We search 11 crystals that contain tantalum for a mean nearest-neighbour distance of 2.82 Å, allowing 0.03 Å. The mean nearest-neighbour distance of each candidate is computed separately with MACE-MPA-0 in MACE 0.3.16. The table below lists the mean atomic mass of each candidate, which is already known:

```json
[
  {"candidate": "Ta2AlGa", "structure": "Cmmm", "mean atomic mass (u)": 114.7},
  {"candidate": "TiTa", "structure": "I4_1/amd", "mean atomic mass (u)": 114.4},
  {"candidate": "ZrTaAlC", "structure": "P-6m2", "mean atomic mass (u)": 77.8},
  {"candidate": "TaFePb2O6", "structure": "Fm-3m", "mean atomic mass (u)": 74.7},
  {"candidate": "TiTaNb2C4", "structure": "P3m1", "mean atomic mass (u)": 57.8},
  {"candidate": "ScTaGa2Pt2", "structure": "Pmc2_1", "mean atomic mass (u)": 125.9},
  {"candidate": "Na2TaNbO6", "structure": "Fm-3m", "mean atomic mass (u)": 41.6},
  {"candidate": "TaNb3P4", "structure": "Pmmm", "mean atomic mass (u)": 72.9},
  {"candidate": "TaNb2Ge6", "structure": "C222", "mean atomic mass (u)": 89.2},
  {"candidate": "NaLiTa2Se6", "structure": "Cmmm", "mean atomic mass (u)": 86.6},
  {"candidate": "TiTaCo3Ru3", "structure": "P4mm", "mean atomic mass (u)": 88.6}
]
```

Candidates are chosen using a trend seen in earlier results for crystals that contain tantalum. Those with a higher mean atomic mass mostly show a larger mean nearest-neighbour distance.

Starting with TiTaCo3Ru3, we obtain 2.60 Å. The result falls short of the target. We move to a higher mean atomic mass and take TiTa (114.4 u), which yields 2.83 Å. The result is close enough to 2.82 Å, and this crystal completes the search.